For CuAg5Sn2 (Pmm2), the volume per atom should reach 18.24 Å³, within 0.02 Å³. The biaxial strain in the (100) plane needed is found with PBE in the unnamed code. Calculations are available only at -3, -2, -1 and 0 %.

Starting at 0 %, the value is 18.68 Å³. -2 % comes next and gives 18.38 Å³. It was chosen because the value so far is too high and stretching a crystal usually gives it more volume.

A linear estimate from the last two runs puts the target near -2.9 %. The closest available setting is -3 %, which gives 18.24 Å³. The result is within the tolerance, and no further run is needed.